A search of crystals that contain zirconium for a given elastic constant C13

We look for an elastic constant C13 of 142.7 GPa, within 7.0 GPa, among 15 crystals that contain zirconium. Each candidate gets its own PET-OMat-S calculation in UPET.

For each candidate, the formation energy is known from earlier calculations. The table shows these values.

| candidate | formation energy (eV/atom) |
|---|---|
| ZrNb4N5 (R-3m) | -1.0917 |
| Zr2BC (R-3m) | -0.6598 |
| ZrSiC2 (R3m) | 0.0323 |
| ZrHfAl2Pd2 (P-62m) | -0.7582 |
| ZrTiRuN3 (P3m1) | -1.0053 |
| ZrHf2C2N (P3m1) | -1.3156 |
| BaLu2Zr (P-6m2) | 0.2454 |
| ZrSi2C3 (I-4m2) | -0.0476 |
| ZrV6N7 (R-3) | -1.1240 |
| ZrTi4N5 (I4/m) | -1.7517 |
| Zr3Co3SiGe2 (P-6) | -0.7022 |
| ZrTa2N3 (P-6m2) | -1.0706 |
| ZrFe2Ge2 (I4/mmm) | -0.3390 |
| Zr4AlInC2 (P-6m2) | -0.7229 |
| Zr2Ta3N5 (I4/mmm) | -1.2575 |

For crystals that contain zirconium, formation energy and elastic constant C13 mostly move in opposite directions in earlier results. A higher formation energy thus points to a lower elastic constant C13. This rule is limited to crystals that contain zirconium. The search begins with ZrHf2C2N. The result is 129.7 GPa. Below target. We move to a lower formation energy and calculate ZrTi4N5, at -1.7517 eV/atom. This gives 138.3 GPa. This crystal is the one we were looking for. The search ends after two runs.